Which of 9 films with (100) faces has an ionisation energy of 6.86 eV, within 0.10 eV? You calculate the ionisation energy for one candidate at a time with revPBE in GPAW. All calculations use geometries relaxed beforehand with PBE.

The following table shows, for each candidate, the band gap that earlier calculations report.

```
candidate         crystal structure                   film  band gap (eV)
Al4GaAs2P3(100)                Imm2                  7.9 Å            1.4
Al4Ga2As3P3(100)                  –  8 Å, P at the surface            1.3
HfO2(100)                    Pca2_1                  7.9 Å            4.2
MgSiO3(100)                    C2/m                 18.8 Å            4.5
Si4GeSn(100)                   Imm2        8.1 Å, H-capped            1.0
SnPb4Te4Se(100)                Imm2                  9.1 Å            0.8
Pb5Te2Se3(100)                 C2/m                  6.5 Å            0.4
Al2O3(100)                     C2/m                 11.6 Å            4.4
GeO2(100)                      Pbcn                  8.8 Å            1.7
```

For films with (100) faces, previous calculations show that band gap and ionisation energy mostly rise together. A larger band gap thus points to a higher ionisation energy, and we choose accordingly.

The search begins with SnPb4Te4Se(100). The calculation yields an ionisation energy of 4.26 eV. The result lies below the target. You move to a larger band gap and pick HfO2(100) (4.2 eV), which yields 6.92 eV. The value is close enough to 6.86 eV, so this crystal is the answer.